This example shows how to search for the pressure that brings the volume per atom of TiMo (R-3m) to 15.60 Å³, within 0.03 Å³. Each run is a PBEsol calculation in GPAW. We are limited to a fixed set of settings here, namely 0, 1.5, 3 and 6 GPa, so no other values can be chosen.

We begin at 6 GPa, which gives 15.21 Å³.

So far the value is too low. Since pressure lowers the volume per atom, the next setting to try is 1.5 GPa, which gives 15.58 Å³. This is near enough to 15.60 Å³, so we stop after two runs.